To identify which of 11 crystals that contain aluminium has an estimated Vickers hardness of 19.41 GPa, within 0.20 GPa, candidates are calculated singly with PBEsol in VASP. Previously calculated values of formation energy are as follows.

```
candidate	formation energy (eV/atom)
Al2InSi3C3N3 (P31m)	-0.6269
Al3In2As3P2 (Imm2)	-0.3544
Al3In3SbAs3P2 (P31m)	-0.2690
AlGa3SbAs3 (Pmm2)	-0.2728
AlGaPN (Pmc2_1)	-0.6132
Al3Sb2As (I-4m2)	-0.1900
Al2GaInSb2As2 (Pmm2)	-0.1827
Al5Sb2As2P (Cm)	-0.2964
AlIn2P3 (I-4m2)	-0.3138
AlGaIn4As6 (P3m1)	-0.2240
Al6Sb3AsP2 (Pmm2)	-0.2704
```

Earlier results for crystals that contain aluminium show that a higher formation energy mostly comes with a lower estimated Vickers hardness. This trend guides the choice of candidates.

The first candidate is Al6Sb3AsP2, with a calculated estimated Vickers hardness of 5.27 GPa. This is below the target, so the next candidate has a lower formation energy: AlGaPN, with a formation energy of -0.6132 eV/atom. It gives 10.09 GPa. The result is too low. The next candidate, Al2InSi3C3N3, has a lower formation energy (-0.6269 eV/atom) and gives 19.37 GPa. This lies inside the tolerance, which identifies this crystal as the one sought.